This section finds the strain along [100] under uniaxial stress that gives Mg3Te2Se (Imm2) a volume per atom of 30.64 Å³. The tolerance is 0.02 Å³. PBEsol calculations in VASP 6.6.1 are used. The available settings are -1.5, 0, +1.5 and +3 %. No other settings can be run.

At 0 %, the first run gives 30.78 Å³. The last result is too high, and stretching a crystal usually gives it more volume. The next setting is -1.5 %. It yields 30.64 Å³. At -1.5 %, the result of 30.64 Å³ lies within tolerance of the target. The search ends here.